We search for the share of V replaced by Nb that brings the maximum zone-centre vibration frequency of V3Ni (Pm-3n) to 300.1 cm⁻¹, with a tolerance of 3.0 cm⁻¹. Each run uses PBEsol in the unnamed plane-wave code. Only the settings 16.7, 66.7, 83.3 and 100 % are available for runs.

Starting at 83.3 % gives 286.1 cm⁻¹. Too low, but a single point does not tell the direction. The second run, at 100 %, gives 276.1 cm⁻¹. The linear estimate from the last two runs is about 60 %. We use the closest setting, 66.7 %, and get 299.1 cm⁻¹. This falls within the tolerance. The search is complete after three runs.